### Finding the pressure that gives AlAuTeSe (Pmm2) a target volume per atom

For AlAuTeSe (Pmm2), the volume per atom should come to 23.0 Å³, within 0.2 Å³. Calculations with vdW-DF-C09 in SIESTA determine the pressure needed. Calculations are available only at the following settings: 0, 2, 4, 6 and 8 GPa.

At 8 GPa, the result is 21.1 Å³. The value so far is too low. Since pressure lowers the volume per atom, the next run moves to 4 GPa, which gives 22.3 Å³.

Drawing a straight line through the last two results puts the target near 1.7 GPa. At the nearest setting, 2 GPa, the result is 23.1 Å³. The result is close enough to the target of 23.0 Å³, and the search stops here.